Matching a chosen change in volume per atom within a set of point defects in crystals that contain arsenic

This search goes through 10 point defects in crystals that contain arsenic looking for a change in volume per atom of 1.111 % within 0.100 %. The change in volume per atom of each candidate comes from a separate PET-OMat-S calculation in UPET. Earlier calculations give the distance to the site's neighbours of all candidates, collected in the following table.

```
candidate,crystal structure,defect,mean distance to neighbours (Å)
ZrHfAs3Se,Cmm2,"Si-doped, +3% biaxial strain in the (110) plane, cell of 24 atoms",2.8465
ZnGeAs2,I-42d,"Si-doped, +3% biaxial strain in the (001) plane, cell of 32 atoms",2.4100
GaIn3BiAs3,Amm2,"Se-doped, cell of 32 atoms",2.8161
CaGa2As2,R-3m,"Ge-doped, cell of 35 atoms",2.5389
Al4Sb3As,I-42m,6.25% Pb,2.9144
InAs,zinc blende,"Sr-doped, cell of 32 atoms",2.9586
AlGa2As3,P3m1,"Si-doped, cell of 36 atoms",2.4352
Al4In4Sb3AsP4,R3m,"Pb-doped, cell of 32 atoms",2.7684
Ga2AsN,P3m1,"P-doped, cell of 32 atoms",2.3079
Al2Ga2AsP3,Amm2,12.5% Cd,2.5493
```

Earlier results for point defects in crystals that contain arsenic show that those with a larger distance to the site's neighbours mostly have a larger change in volume per atom. This guides which candidate to try next.

The first candidate is P-doped Ga2AsN, and its change in volume per atom comes out at -1.015 %.

That is too low, so we move to a crystal with a larger distance to the site's neighbours: Pb-doped Al4In4Sb3AsP4, at 2.7684 Å. It gives 1.117 %.

That matches 1.111 % within the tolerance, so this crystal is the one, found after two runs.